Among 12 crystals of two elements, one with a maximum atomic spin moment of 2.408 μB is wanted, to within 0.100 μB. The maximum atomic spin moment is obtained for each candidate in turn with BLYP, using SIESTA 5.4.2. Each structure had first been relaxed with PBEsol. The following table lists the density of states near the Fermi level of the candidates, drawn from calculations carried out earlier.

```
candidate,structure,DOS within 0.2 eV of the Fermi level (states/eV per atom)
Fe3Ge,Cu3Au type,0.70
Sc7V,P-6m2,1.93
Al3Co4,I4/mmm,1.02
FeNi,P4/mmm,1.06
CoCu3,Pmmm,0.83
NiPt,R-3m,1.41
CrHg6,Fm-3m,0.45
Ni3Pt,Cu3Au type,1.57
FeO,rock salt,0.65
Fe3Si,Fm-3m,0.71
MnIr,CsCl type,0.86
FeNi3,Cu3Au type,0.72
```

Earlier results for crystals of two elements show that those with a higher density of states near the Fermi level mostly have a smaller maximum atomic spin moment. This trend, which holds for crystals of two elements, guides the choice of candidates. For Sc7V, the first candidate, the maximum atomic spin moment comes out at 1.422 μB. Too low, so the search moves to a lower density of states near the Fermi level. NiPt, at 1.41 states/eV per atom, yields 0.762 μB. The result for NiPt moved away from the target, against the rule of thumb, so density of states near the Fermi level is not all that counts. The search continues. Since the result falls short of the target, Fe3Si is chosen next for its lower density of states near the Fermi level of 0.71 states/eV per atom. Its value is 2.440 μB. Being within the tolerance, this crystal satisfies the search, and no further candidates are examined.